**Screening of crystals of space group P6/mmm that contain boron for a target elastic constant C44**

The question addressed was which of 10 crystals of space group P6/mmm that contain boron attains an elastic constant C44 of 235 GPa, within 10 GPa. The elastic constant C44 was calculated successively for single candidates, using PBEsol with the unnamed code.

The formation energy of each candidate is known from earlier calculations and is listed below.

```
candidate  formation energy (eV/atom)
CaPt6B2                       -0.5613
TaB2                          -0.7130
ZrB2                          -1.0836
NbB2                          -0.7899
TiB2                          -1.1300
HfB2                          -1.0819
SrPt6B2                       -0.5329
ThLaRu6B4                     -0.4690
MoB2                          -0.3428
TiNbB4                        -0.9760
```

Among crystals of space group P6/mmm that contain boron, a higher formation energy has mostly been found together with a lower elastic constant C44 in earlier results. The choice of the next candidate is guided by this. The calculations began with ThLaRu6B4, whose elastic constant C44 came out as 93 GPa. The value falls short of the target. Accordingly, NbB2, whose formation energy is lower at -0.7899 eV/atom, was calculated next and yielded 239 GPa. This crystal meets the tolerance and is recorded as the result of the search, which required two runs.